For Na3BrCl2 (P-6m2), I searched for the biaxial strain in the (0001) plane that gives a density of 2.64 g/cm³, within 0.01 g/cm³. The runs used PBEsol in the unnamed plane-wave code. The settings available to me are -3, -1.5, 0, +1.5 and +3 %, and nothing in between.

At 0 %, the first result is 2.58 g/cm³.
The current value is too low. The relevant fact here is that stretching a crystal usually lowers its density. Following it, the next setting is -1.5 %. That run gives 2.64 g/cm³.
That result meets the target within the tolerance. No further runs are needed.